The task is to find one of 10 crystals that contain oxygen whose effective hole mass is 1.4 mₑ, within 0.1 mₑ. The effective hole mass is obtained from calculations with WC in SIESTA, made for a single candidate at a time. The geometries on which these values rest were obtained earlier by relaxation with HSE06.

For each of the candidates, the band gap has been determined in previous calculations. The values are as follows.

```
candidate	band gap (eV)
BaZrAl2O6 (R32)	3.084
BaTiO3 (Amm2)	2.325
Ta2O5 (C2/m)	3.151
LaYSi2O7 (C2/m)	4.628
BaTiAl2O6 (R32)	1.724
ScZrTaO6 (P4_2nm)	3.193
Zn4SiGeO8 (I-4)	2.389
NaLiTa2O6 (R3)	3.345
BaHfAl2O6 (R32)	3.191
GaInAg2O4 (P2/m)	0.320
```

Earlier results for crystals that contain oxygen show that those with a larger band gap mostly have a larger effective hole mass as well, and this guides the choice among the candidates. The search starts with ScZrTaO6, and the result is 2.0 mₑ. To bring the result down, a crystal with a smaller band gap is chosen, namely Zn4SiGeO8 at 2.389 eV, and it yields 3.2 mₑ. The result for Zn4SiGeO8 has moved away from the target, against the rule of thumb, so the band gap cannot be all that counts. The search nevertheless goes on. Since the result exceeds the target, we turn to a smaller band gap and take GaInAg2O4, with 0.320 eV, which gives 0.7 mₑ. Since the result falls short of the target, we turn to a larger band gap and take BaTiAl2O6, with 1.724 eV, which gives 1.0 mₑ. As the last result is too low, we move to BaTiO3, whose band gap is larger at 2.325 eV, and obtain 1.4 mₑ. That agrees with 1.4 mₑ within the tolerance, so this crystal is the one we were looking for.